# Searching among crystals of space group P2/m for a crystal with a chosen band gap

Which of 11 crystals of space group P2/m has a band gap of 7.705 eV, to within 0.200 eV? The band gap is calculated for one candidate after another with PW91 in GPAW 26.7.0. As input, the calculations used structures previously relaxed with PBEsol. For all candidates the mean atomic mass is known in advance, as the table shows.

```
candidate  mean atomic mass (u)
TiTaV2O8                     38
TiTa3O8                      60
ZnAu7                       181
NaMgHBr2                     42
HfTi2SiO8                    36
WMo                         140
Li4ScNbN4                    22
NaLi2F3                      16
NaMgHI2                      60
TiV3O8                       27
NaMgHCl2                     24
```

Guiding the choice is a rule from earlier results for crystals of space group P2/m: as mean atomic mass rises, band gap mostly falls.

A first calculation on TiTa3O8 yields 0.000 eV. Too low. Next is NaLi2F3, whose mean atomic mass of 16 u is lower, with a result of 7.626 eV. With this result the crystal that was looked for has been found.